**Finding the biaxial strain in the (010) plane at which HfAl2PbO6 (Imm2) reaches a target volume per atom**

Using VASP with PBE, we search for the biaxial strain in the (010) plane that gives HfAl2PbO6 (Imm2) a volume per atom of 10.55 Å³, accepting any result within 0.01 Å³ of this value. Within the present set of calculations, the setting can take only the values -3, -2, -1 and 0 %, and values in between are not accessible.

At 0 %, the starting point of the search, the result is 10.84 Å³. As the current result is too high and stretching a crystal usually gives it more volume, the search continues on the side this indicates, with -2 %. That run gives 10.64 Å³. A linear estimate based on the two latest runs puts the target near -2.9 %. Running at -3 %, the nearest available setting, we obtain 10.55 Å³. The result therefore agrees with the target of 10.55 Å³ within the tolerance, and no further runs are needed.

The following table gives every run of the procedure in the sequence in which it was performed.

| strain (%) | volume per atom (Å³) |
|---|---|
| 0 | 10.84 |
| -2 | 10.64 |
| -3 | 10.55 |